### Choosing the pressure for a wanted lattice parameter b of Si3Ge2SnC2 (Pm)

Question: at which pressure does the lattice parameter b of Si3Ge2SnC2 (Pm) reach 2.9488 Å, within 0.0080 Å? Calculations with PET-OMAD-S in UPET answer it. We can run at 0, 5, 10, 15 and 20 GPa only.

Starting at 0 GPa gives 3.0987 Å.
The value so far is too high. Since pressure usually shortens the lattice parameters, the next run uses 10 GPa, which gives 3.0126 Å.
The last step went the right way but not far enough, so the next run goes further, to 20 GPa: 2.9470 Å.
The target, 2.9488 Å, is reached within tolerance, so the search ends here after three runs.
By interpolation between runs, the value 2.9488 Å falls at about 19.73 GPa.